# Determination of the strain along [001] under uniaxial stress yielding a specified transverse strain for AlBP2 (Pm)

The question is at which strain along [001] under uniaxial stress the transverse strain of AlBP2 (Pm) comes to -0.27 %, within 0.05 %. It was answered by calculations with CHGNet 0.3.0 using the chgnet package. Results can be obtained at -1, -0.5, +0.5 and +1 %, and at no other settings.

Initially, a value of 0.48 % was obtained at -1 %.

Because a crystal that is stretched in one direction usually shrinks across it, a value that is too high indicates on which side the next setting should lie. Accordingly, +0.5 % was tried, with a result of -0.29 %.

The target of -0.27 % was thus met within the tolerance, and no further runs were made.